Choosing the biaxial strain in the (100) plane that gives Ga8As3P5 (Pm) a wanted mean nearest-neighbour distance

At which biaxial strain in the (100) plane does the mean nearest-neighbour distance of Ga8As3P5 (Pm) come to 2.453 Å, within 0.001 Å? This is answered with calculations in tblite, using GFN1-xTB. Runs can be carried out at 0, +0.5, +1 and +1.5 % and at no other settings.

The first setting tried is 0 %. The calculation gives 2.449 Å. The current value is too low. From physics, stretching a crystal usually moves its atoms apart. The search therefore moves to +0.5 %. This run gives 2.452 Å. That meets the target of 2.453 Å. No further runs are needed.